The question is which strain along [100] under uniaxial stress gives PdPtSi2 (Pmn2_1) a volume per atom of 15.52 Å³, allowing a deviation of 0.01 Å³. I answer it with SIESTA 5.4.2, at the revPBE level. For this question I am restricted to runs at -1.2, 0, +1.2 and +2.4 %.

A first calculation at +2.4 % yields 15.57 Å³.

Because stretching a crystal usually gives it more volume, a value that is too high tells me which side to search. I choose +1.2 % and obtain 15.52 Å³.

With this value inside the tolerance, the search is complete after two runs.